## Volume per atom of Cd4Te3Se (P3m1) as a function of biaxial strain in the (0001) plane

At which biaxial strain in the (0001) plane does the volume per atom of Cd4Te3Se (P3m1) reach 33.6 Å³, within 0.1 Å³? Calculations with r2SCAN in VASP 6.6.1 answer this. We can run at -2, -1, 0, +1 and +2 %. No other settings are possible.

We start at +2 %. The result is 34.4 Å³. The value so far is too high. We know that stretching a crystal usually gives it more volume. This points to 0 % as the next setting. It gives 33.6 Å³. The tolerance is met, so the search ends. It took two runs in total.